### Screening films with (110) faces for a chosen electron affinity

In this section I try to find which of 8 films with (110) faces has an electron affinity of 4.23 eV to within 0.07 eV, calculating the electron affinity of one candidate after another with optB88-vdW in CP2K. Before these calculations, the structures of the crystals had been relaxed with a different method, PBE.

The band gap of each candidate is already known from earlier calculations and is listed in the table below.

\begin{tabular}{lrrr}
\hline
candidate & crystal structure & film & band gap (eV) \\
\hline
In2Ge2O7(110) & C2/m & 10.6 Å & 1.453 \\
BaSrO2(110) & P4/mmm & 8.2 Å & 1.789 \\
GeSn(110) & zinc blende & 11.0 Å, H-capped & 0.328 \\
Li3Sb(110) & Fm-3m & 13.9 Å & 1.124 \\
SiC(110) & zinc blende & 6.2 Å, H-capped & 2.706 \\
ScN(110) & rock salt & 9.6 Å & 0.544 \\
K3GaP2(110) & C2/c & 21.8 Å & 0.994 \\
NaS2(110) & I-42d & 3.4 Å & 2.220 \\
\hline
\end{tabular}

Previous results for films with (110) faces reveal a tendency for a larger band gap to accompany a smaller electron affinity, and the candidates were chosen with this in mind.

The first calculation was done for K3GaP2(110), and the result is 2.60 eV.

Because the last result is too low, GeSn(110) was taken next, as its band gap of 0.328 eV is smaller, and the calculation gives 4.37 eV.

A straight line through the last two results puts the target at a band gap of about 0.381 eV. Of the remaining candidates, ScN(110) comes closest with 0.544 eV, and it gives 3.20 eV.

After three runs, the search ends without a match. Judging from the results so far and the rule that guided the search, the crystal we are looking for should have a band gap between 0.328 eV and 0.544 eV, yet none of the candidates still untried falls in that range. The closest result came from GeSn(110), with 4.37 eV.